# Ta3Al2W3 (R32): finding the right share of Ta replaced by Nb for a target density

Take Ta3Al2W3 (R32). Which share of Ta replaced by Nb gives it a density of 14.7 g/cm³, to within 0.2 g/cm³? We'll find out by running r2SCAN in VASP. We can't pick any setting we like. We can run at 0, 33.3, 66.7 and 100 %, and only there.

At 33.3 %, the result is 13.5 g/cm³. That's our starting point. We're below the target. Which way to move? One run can't say. So we try 0 %, and get 14.6 g/cm³. Close enough to 14.7 g/cm³. We can stop.